Which pressure gives Ba2SrO3 (Cmcm) a density of 6.23 g/cm³, within 0.02 g/cm³? Calculations with HSE06 in the unnamed plane-wave code will tell us. Here the choice is fixed in advance: a run is possible at 0, 1.5, 3, 4.5 and 6 GPa and at no other setting.

We start at 0 GPa and get 5.90 g/cm³.

With the value too low, and given that pressure raises the density, the next setting to try is 1.5 GPa. It gives 6.02 g/cm³.

Put a straight line through the last two results and it crosses the target around 4.1 GPa. The closest setting on offer is 4.5 GPa, which gives 6.22 g/cm³.

That is within the tolerance, so we stop.